## Search for a prescribed density among crystals that contain sodium

Among 12 crystals that contain sodium, we seek one with a density of 3.91 g/cm³ ± 0.10 g/cm³, computing candidates in turn with SevenNet-0 using SevenNet. The table gives the known mean atomic mass of every candidate.

| candidate | mean atomic mass (u) |
|---|---|
| Na2CaSiO4 (I-42m) | 22.27 |
| Na2HgS2 (I4/mmm) | 62.14 |
| Na2CdFeAs2 (P-4m2) | 60.68 |
| Na8HfO6 (R-3) | 30.56 |
| NaTa2AgO6 (Amm2) | 58.88 |
| Na6I5Cl (C2/m) | 67.32 |
| NaLaTi2O6 (P4/mmm) | 35.36 |
| NaLiS (half-Heusler) | 20.66 |
| Rb3NaMg4F12 (Im-3m) | 30.23 |
| Na2MnCl4 (Pbam) | 34.67 |
| NaBiTeSe (R3m) | 109.64 |
| Na3CoF6 (Fm-3m) | 24.19 |

Among crystals that contain sodium, a higher mean atomic mass has mostly gone with a higher density in earlier results, and this guides the search.

The first candidate, Na2CdFeAs2, gives 4.65 g/cm³.

This is too high, so a crystal with a lower mean atomic mass follows: NaLaTi2O6 (35.36 u), giving 4.91 g/cm³.

Contrary to the rule of thumb, NaLaTi2O6 moved the result away from the target. The mean atomic mass alone does not decide, and the search goes on. Since the value lies above the target, we turn to NaLiS, whose mean atomic mass is lower at 20.66 u. It gives 1.70 g/cm³.

Joining the last two results by a straight line gives a mean atomic mass of about 30.78 u for the target. Na8HfO6, with 30.56 u, is nearest and gives 3.86 g/cm³.

With this result, the crystal matching 3.91 g/cm³ is found.